**Finding a wanted bulk modulus among crystals of space group Imm2 that contain sulfur**

Among 12 crystals of space group Imm2 that contain sulfur, we look for a bulk modulus of 62.49 GPa, with a tolerance of 1.00 GPa. The bulk modulus is calculated with PBEsol in the unnamed code, one crystal after another.

Here are the formation energies of the candidates, from calculations done before.

```json
[
  {"candidate": "Cu2GeSe2S", "formation energy (eV/atom)": -0.260},
  {"candidate": "MgZn4S4O", "formation energy (eV/atom)": -1.100},
  {"candidate": "Be4CdSe4S", "formation energy (eV/atom)": -0.756},
  {"candidate": "MgBe4Se4S", "formation energy (eV/atom)": -0.900},
  {"candidate": "Zn3TeSeS", "formation energy (eV/atom)": -0.593},
  {"candidate": "Cd4HgS5", "formation energy (eV/atom)": -0.554},
  {"candidate": "ZrHfSi2SeS", "formation energy (eV/atom)": -1.202},
  {"candidate": "Cd3TeSeS", "formation energy (eV/atom)": -0.508},
  {"candidate": "Cu2GeTeS2", "formation energy (eV/atom)": -0.254},
  {"candidate": "MgZn4S3O2", "formation energy (eV/atom)": -1.188},
  {"candidate": "CdHg2S3", "formation energy (eV/atom)": -0.345},
  {"candidate": "Mg2ZnCd2S5", "formation energy (eV/atom)": -0.982}
]
```

Among crystals of space group Imm2 that contain sulfur, a higher formation energy has in earlier results mostly gone with a lower bulk modulus, and we use this to pick the next candidate. For Be4CdSe4S, the first candidate, the bulk modulus is 75.49 GPa. This is too high, so we go to a crystal with a higher formation energy: Cd3TeSeS, whose formation energy is −0.508 eV/atom. It gives 50.58 GPa. Linear estimation from the last two results points to a formation energy of about −0.627 eV/atom. Next is Zn3TeSeS, closest at −0.593 eV/atom, giving 62.89 GPa. This is the crystal we were after, which ends the search after three runs.